The strain along [010] under uniaxial stress is varied until the transverse strain of AlCuAgPt (Pmmm) lies within 0.1 % of −0.3 %. The transverse strain is obtained with r2SCAN in VASP. Only the settings -1, -0.5, +0.5 and +1 % are available for calculation.

At +1 %, the first run yields −0.5 %.

The search has so far given a value that is too low. We used the fact that a crystal that is stretched in one direction usually shrinks across it to choose the next setting. That setting is +0.5 %. The result is −0.2 %. This result matches the target of −0.3 % within the tolerance. The search ends here, after two runs.